Candidates from crystals of three elements with a target density

Which of 11 crystals of three elements has a density of 7.7 g/cm³, within 0.2 g/cm³? The density is calculated for one candidate at a time with SCAN in VASP. Each candidate's mean atomic mass is available in advance, as listed here.

| candidate | structure | mean atomic mass (u) |
|---|---|---|
| Li6SeC | P-6m2 | 16.58 |
| Al2NiAg | Heusler | 55.13 |
| AlIn3N4 | P3m1 | 53.43 |
| GaInO3 | R3m | 46.51 |
| CsPbI3 | cubic perovskite | 144.16 |
| Y3PbC | Pm-3m | 97.19 |
| SrPbO2 | P4/mmm | 81.70 |
| TiPdGe | P4/nmm | 75.64 |
| ScAg3C | Pm-3m | 76.12 |
| ZnCdO2 | P3m1 | 52.45 |
| K2ZnO2 | Immm | 35.11 |

Earlier results for crystals of three elements show that those with a higher mean atomic mass mostly have a higher density. This guides the choice.

The first candidate is AlIn3N4, with a calculated density of 6.2 g/cm³. The result falls short of the target. Next is a crystal with a higher mean atomic mass, ScAg3C (76.12 u), which gives 7.8 g/cm³. ScAg3C gives 7.8 g/cm³, which meets the target of 7.7 g/cm³. The search took two runs.